At what share of Sn replaced by Pb does the lattice parameter c of CsSnI3 (cubic perovskite) reach 10.9741 Å, to within 0.0100 Å? In this example we answer that question with r2SCAN calculations in VASP. Only the following settings are available for the runs: 0, 33.3, 66.7 and 100 %.

At 0 %, the first run comes out at 10.7719 Å. Our first run sat at one end of the range of settings, and the value it gave was too low. The only way forward is towards the other end, so we try 66.7 % next and obtain 10.9106 Å. Using a linear estimate based on the last two runs, the target should lie at about 97 %. We try 100 %, the nearest available setting, which gives 10.9765 Å. This is near enough to 10.9741 Å, so we stop after three runs.